**Finding a crystal of the required density among crystals of space group Cmmm**

This search goes through 13 crystals of space group Cmmm one at a time, calculating the density with revPBE in SIESTA, until one reaches 7.53 g/cm³ within 0.20 g/cm³. Known values of mean atomic mass for all candidates:

| candidate | mean atomic mass (u) |
|---|---|
| TiSi | 38 |
| HfGeO4 | 53 |
| Ir3WO8 | 74 |
| ZrGeO4 | 38 |
| BaCa2Ti3O9 | 34 |
| FeSnF4 | 42 |
| ZrSiO4 | 31 |
| TiSiO4 | 23 |
| Y2MgNiAu | 92 |
| ZrTi2Pb3O9 | 64 |
| TaIrO4 | 73 |
| NbVO4 | 35 |
| HfSiO4 | 45 |

For crystals of space group Cmmm, earlier data show a higher density mostly accompanying a higher mean atomic mass. That trend informs which candidate comes next. The first candidate is Ir3WO8, and its density comes out as 10.92 g/cm³. Too high. Moving to a lower mean atomic mass, we try HfSiO4 (45 u), which gives 7.11 g/cm³. Linear estimate from the last two results: a mean atomic mass of about 48 u. The closest remaining candidate is HfGeO4, at 53 u, which gives 7.49 g/cm³. This is the crystal we were looking for, so the search stops here.